The minimum direct gap of 12 crystals of three elements is calculated one candidate at a time, with HSE06@PBE in GPAW, until one comes within 0.10 eV of 4.46 eV. Structural relaxation preceded these calculations and was performed with PBEsol. The table below lists each candidate together with its mean atomic mass, which is already known.

```
candidate        mean atomic mass (u)
RbAlO2 (Fd-3m)                     36
CsTlF2 (P4/mmm)                    94
Hf3Si3N8 (C2)                      52
Na2TeO3 (Pma2)                     37
HfSi3O8 (C2)                       33
TaSbO5 (Pm)                        55
MoBi2O6 (Cmce)                     68
Al5GaAs6 (P31m)                    55
Ga3AlN4 (P-43m)                    37
LuNbO4 (Cmmm)                      55
Al7GaN8 (Cmmm)                     23
AlGa2P3 (I-4m2)                    43
```

The choice was guided by a trend found in earlier results for crystals of three elements: where the mean atomic mass is higher, the minimum direct gap is mostly smaller. Starting with Al5GaAs6, the calculated value is 2.20 eV. To raise the result, a candidate with a lower mean atomic mass is selected: HfSi3O8 (33 u), giving 6.90 eV. The straight line through the two latest results indicates a mean atomic mass of about 44 u. Among those left, AlGa2P3, at 43 u, is nearest. It yields 2.50 eV. Since the result is too low, Na2TeO3 is chosen next for its lower mean atomic mass of 37 u. Its calculated value is 4.42 eV. Its value lies within the tolerance, and it is thus the crystal sought.